The aim is to locate the share of Se replaced by Te for which the density of Ge4Se3S (Pm) comes to 4.89 g/cm³ within 0.02 g/cm³, using rVV10 in VASP. Runs are only possible at 0, 33.3, 66.7 and 100 %, so the answer has to come from one of those settings.

The search begins at 100 %, which gives 5.22 g/cm³. The first run used the setting at the very end of the range, and its result was too high, so the search continued with the settings on the only side left, beginning with 33.3 %. It gave 4.89 g/cm³. That falls within the tolerance, so no further runs are needed.